### Finding the pressure at which BaZrAl2O6 (P4/mmm) reaches a target mean nearest-neighbour distance

The task is to tune the pressure for BaZrAl2O6 (P4/mmm) until its mean nearest-neighbour distance is 2.014 Å, give or take 0.001 Å. Each run is a PBE calculation in SIESTA. Runs are possible only at 0, 2.5, 5 and 10 GPa.

At 0 GPa, the first run gives 2.022 Å.

The current result is too high. We know that pressure usually brings the atoms closer together. So we move to 2.5 GPa. The result there is 2.014 Å. Close enough. The search stops after two runs.